The aim is to find the share of Al replaced by Si at which Al5CoNi4 (Cmmm) has a formation energy of −0.492 eV/atom, to within 0.020 eV/atom. Calculations use MACE-MPA-0 in MACE. Only the settings 0, 40, 60, 80 and 100 % can be computed, and the search is restricted to them.

Starting from 100 %, the calculation returns −0.308 eV/atom.

Run one was made at the edge of the available settings. Its value was too high, which leaves settings on one side only. Setting 60 % comes next and gives −0.489 eV/atom.

The result is close enough to −0.492 eV/atom, and no further runs are needed.